## Searching films with (10-10) faces that contain copper for a chosen surface energy

The task is to find, among 11 films with (10-10) faces that contain copper, one with a surface energy of 1.337 J/m², give or take 0.050 J/m². Each candidate is calculated in turn with PET-OMat-S in UPET. For each candidate, the mean nearest-neighbour distance comes from earlier calculations. They are listed below.

```
candidate        crystal structure    film  mean nearest-neighbour distance (Å)
Cu5Pt(10-10)                 P-3m1   6.8 Å                                2.498
CuPt(10-10)                   R-3m   5.5 Å                                2.583
AlCu(10-10)                   R-3m   6.4 Å                                2.503
NiCuTe2(10-10)               P-3m1   7.2 Å                                2.583
CoCu(10-10)              NiAs type   6.4 Å                                2.431
NiCu3Pt2(10-10)              P-3m1   9.3 Å                                2.521
CoCuSn2(10-10)               P-3m1  10.3 Å                                2.551
Al3NiCu2(10-10)              P-3m1  14.3 Å                                2.494
CuSn(10-10)              NiAs type   7.3 Å                                2.568
NiCu(10-10)                   R-3m   3.6 Å                                2.407
Al2Cu(10-10)             CdI2 type   9.8 Å                                2.511
```

Past calculations on films with (10-10) faces that contain copper point to a trend. A larger mean nearest-neighbour distance mostly comes with a lower surface energy. This guides the choice of candidates. The search opens with NiCu(10-10). Its surface energy is 2.054 J/m². This is above the target. A candidate with a larger mean nearest-neighbour distance should help, and Al3NiCu2(10-10) has one, at 2.494 Å. Its result is 1.327 J/m². The result falls within the tolerance. This is the crystal the search set out to find.